Goal: find the strain along [001] under uniaxial stress at which the density of Nb6SiC2N3 (Amm2) reaches 7.38 g/cm³, within 0.01 g/cm³. We run PBE calculations in VASP. The setup allows runs at -0.8, 0, +0.8 and +1.6 % and at no other settings.

First run at 0 %: 7.40 g/cm³.

We know that stretching a crystal usually lowers its density. With the value too high, the next setting is +0.8 %, and it returns 7.38 g/cm³.

The result falls within the tolerance, and the search ends.